Among 13 crystals of space group R-3m, we look for one with a volume per atom of 24.97 Å³ ± 0.80 Å³. Candidates are calculated one by one with PET-OMat-S in UPET. The mean atomic mass of each candidate is known in advance and given below.

```
candidate,mean atomic mass (u)
W3Mo4,133.6
Ni2Cu3,61.6
CoPdSi4,46.3
Y2Sc5N7,35.8
CaSnN2,46.7
GdTaP2Cl2,78.5
Zr3HfS8,59.1
Ge2Pb3Te5,140.5
YSc2Al2N5,30.3
GeSn4Te5,118.5
Hf3Sn3N8,71.7
AuPO2,65.0
NiCu3,62.3
```

In earlier results on crystals of space group R-3m, the volume per atom was mostly larger for those with a higher mean atomic mass. This trend guides the choice.

We begin with Hf3Sn3N8. Its volume per atom comes out as 13.51 Å³.

The result lies below the target. A crystal with a higher mean atomic mass comes next, W3Mo4 (133.6 u), and gives 16.42 Å³.

The value is too low. Moving to a higher mean atomic mass, we take Ge2Pb3Te5, whose mean atomic mass is 140.5 u, and obtain 31.92 Å³.

No untried candidate has a mean atomic mass between 133.6 u and 140.5 u, which is where the results and the search rule place the wanted crystal. The search therefore stops here. Of all results, the one for Ge2Pb3Te5 came closest, with 31.92 Å³.